Here's the question. At what biaxial strain in the (001) plane does the in-plane stress of SrTiO3 (cubic perovskite) reach 5.9 GPa, within 0.7 GPa? We answer it with LDA calculations in VASP 6.6.1. Runs are possible at -1.6, -0.8, +0.8 and +1.6 %. That's the full list.

We start at −0.8 %. That gives −3.6 GPa.
So far the value is too low. We know that more stretching needs more tensile stress. So the next setting is +1.6 %. It gives 6.3 GPa.
That does it. The value at +1.6 % is 6.3 GPa, within range of 5.9 GPa.